The goal was to identify which of 11 crystals of space group Pm-3m has a maximum zone-centre phonon frequency without LO shift of 240.06 cm⁻¹ to within 20.00 cm⁻¹. For this purpose, the maximum zone-centre phonon frequency without LO shift was calculated with r2SCAN in VASP, one candidate after another. The known values of the mean atomic mass for the candidates are collected in the following table.

```
candidate,mean atomic mass (u)
AlNi3C,43.01
K3AuO,66.05
Ga4N,58.58
Ca3SiO,32.86
Rb3TeF,80.60
NbV3C4,36.72
Ca3GeO,41.77
Mn3RhN,56.35
Ca3SnO,50.99
Sn4Se3S,92.98
CeB6,29.28
```

Earlier results for crystals of space group Pm-3m show that those with a higher mean atomic mass mostly have a lower maximum zone-centre phonon frequency without LO shift, and this trend guided the choice among the candidates.

The search started with AlNi3C, whose maximum zone-centre phonon frequency without LO shift comes out as 658.95 cm⁻¹. The value exceeds the target, and we therefore selected K3AuO, whose mean atomic mass of 66.05 u is higher. Its calculation gives 252.46 cm⁻¹. The crystal thus meets the target of 240.06 cm⁻¹ within the tolerance and is the one the search was aimed at.